We are looking for a band gap of 4.54 eV, within 0.20 eV, among 10 crystals that contain oxygen. The band gap is calculated for one crystal at a time, with PBE+D3(BJ) in GPAW 26.7.0. The atomic positions and cell shapes were taken from a relaxation with PBE. We already know the mean atomic mass of every candidate, as listed below.

| candidate | mean atomic mass (u) |
|---|---|
| ZnSiO3 (R-3) | 28.3 |
| SiGeO4 (C222_1) | 27.5 |
| ZnCdSn2O6 (Cm) | 51.1 |
| Al3GaO6 (R-3) | 24.7 |
| SiO2 (P3_221) | 20.0 |
| LuGaO3 (R3c) | 58.5 |
| AlGa2InO6 (R3) | 37.7 |
| ZnGeO3 (R-3) | 37.2 |
| LaLuAl2O6 (R3) | 46.4 |
| ZnSnO3 (R-3) | 46.4 |

For crystals that contain oxygen, earlier results show the mean atomic mass and the band gap mostly moving in opposite directions, so a higher mean atomic mass suggests a smaller band gap. That guides our choice.

Our first calculation is for AlGa2InO6, and it gives a band gap of 2.28 eV.

This is too low, so a crystal with a lower mean atomic mass is chosen next: SiO2, with a mean atomic mass of 20.0 u. It gives 5.78 eV.

A straight line through the last two results puts the target at a mean atomic mass of about 26.3 u. Of the remaining candidates, SiGeO4 comes nearest (27.5 u), and it gives 4.26 eV.

Drawing a straight line through the last two points, we expect the target near a mean atomic mass of 26.1 u. The closest candidate left is Al3GaO6, at 24.7 u. Its result is 4.59 eV.

This crystal fits the target, and the search is done.